Here the pressure is varied until the mean nearest-neighbour distance of Ni2Ge (P6_3/mmc) lies within 0.0010 Å of 2.3541 Å. Every run uses PBEsol and the program VASP. Runs are available at 0, 1.5, 3, 4.5 and 6 GPa only, so the answer must be sought among these settings.

Starting at 0 GPa, the result is 2.3653 Å. As the current value is too high and pressure usually brings the atoms closer together, the search moves to 3 GPa. This gives 2.3538 Å. This is within the tolerance, so the search stops here.